Among 11 crystals that contain calcium, we seek one with a density of 5.33 g/cm³ within 0.20 g/cm³. The calculations use PET-MAD-S 1.6 as implemented in UPET 0.3.1, one candidate at a time.

The table below lists the known mean atomic mass of each candidate.

```
candidate   structure  mean atomic mass (u)
BaCaGa4P4       P-3m1                 58.02
Ca2Li2SbAs       Pmm2                 48.45
NaCaLaCl6        P312                 46.08
SrCaWMoO8         I-4                 44.62
CaCdAu2       Heusler                136.61
Na2CaZnF6      P4/mmm                 26.54
CaWSe4         I4_1/a                 89.97
CaMgCuS3          P-6                 37.35
CaMg3           Fm-3m                 28.25
CaW6O18        P6/mmm                 57.24
CaHCl        P6_3/mmc                 25.51
```

Among crystals that contain calcium, those with a higher mean atomic mass mostly have a higher density, according to earlier results. The search uses this trend.

The first candidate is CaCdAu2. Its density comes out as 10.67 g/cm³.

This exceeds the target. The next candidate has a lower mean atomic mass. We choose BaCaGa4P4, with 58.02 u, which yields 4.32 g/cm³.

The result is too low. We therefore pick a crystal with a higher mean atomic mass: CaWSe4, at 89.97 u. It gives 5.44 g/cm³.

This lies within the tolerance, so this crystal is the one looked for.